This page follows a search among 12 crystals that contain arsenic for a band gap of 1.31 eV, within 0.05 eV. Each candidate gets its own PBEsol calculation in CP2K 2026.2. The crystal structures used here are relaxed beforehand with LDA.

For each candidate we already know the mean atomic mass, as listed below.

```
candidate           mean atomic mass (u)
AlGaInAs3 (Pmm2)                      73
Al3Sb2As (Imm2)                       67
RbKRe4As4 (C2/m)                     117
AlGaInAs3 (Pmn2_1)                    73
HfTiOs2As2 (Amm2)                    126
AlGa4As3P2 (R3m)                      59
Ba3Sn2As4 (P2_1/c)                   105
AlGaInAs3 (Cm)                        73
NbAs2 (C2/m)                          81
Al2Ga2As3P (R3m)                      56
Al3As2P (I-4m2)                       44
Ba2SbAsS6 (Fm-3m)                     66
```

Earlier results for crystals that contain arsenic show that those with a higher mean atomic mass mostly have a smaller band gap. We use this to guide the choice.

1. The first candidate is AlGaInAs3 (Pmn2_1), and its band gap comes out as 0.59 eV.
2. This is too low, so we move to a crystal with a lower mean atomic mass: Al3As2P, with 44 u. It gives 1.29 eV.

This is the crystal we look for, and no further candidates are needed.